**Band gap of KLaZr2O6 (P4/mmm) as a function of pressure**

This search uses PBEsol in VASP 6.6.1 to find out at which pressure the band gap of KLaZr2O6 (P4/mmm) comes to 3.09 eV, within 0.01 eV. Runs can be done only at 0, 2.5, 5 and 10 GPa, and at no other settings.

The search opens with a run at 0 GPa. The result is 3.00 eV. Run one used an extreme setting, and its value was too low. That leaves settings on one side only, and 2.5 GPa comes next, giving 3.03 eV. Since the last step helped but fell short, we continue to 10 GPa. The result is 3.09 eV. That is within tolerance of the target, so the search stops here after three runs.